## Search over share of Li replaced by Na for a target electronic permittivity of LiAlO2 (P4_12_12)

It is to be determined at which share of Li replaced by Na the electronic permittivity of LiAlO2 (P4_12_12) is 2.765, with a tolerance of 0.008. PBEsol calculations in VASP are used for this. Calculations can be carried out only at the following settings: 0, 25, 50, 75 and 100 %.

A first run was made at 0 %, giving 2.780. The first run was made at an end of the available range, and the value obtained was too high. Only settings on one side therefore remain, and 50 % is used next. A value of 2.698 is obtained. As the target is enclosed by the runs at 0 % and 50 %, the setting 25 % between them was chosen. It gave 2.739. The target of 2.765 lies between the results for 0 % and 25 %, which are neighbouring settings, but neither result is within the tolerance. The closest result, 2.780, is obtained with 0 %. A straight line between the two results reaches the target at about 9 %.